The biaxial strain in its plane is sought at which the mean nearest-neighbour distance of NbSeS (single layer) comes to 2.5024 Å (tolerance 0.0008 Å). Method: LDA in VASP. The search is restricted to the settings -0.75, 0, +0.75 and +1.5 %.

At 0 %: 2.4965 Å. The value is too low. Since stretching a crystal usually moves its atoms apart, the next setting is +0.75 %, which gives 2.5020 Å. This lies within the tolerance. Done after two runs.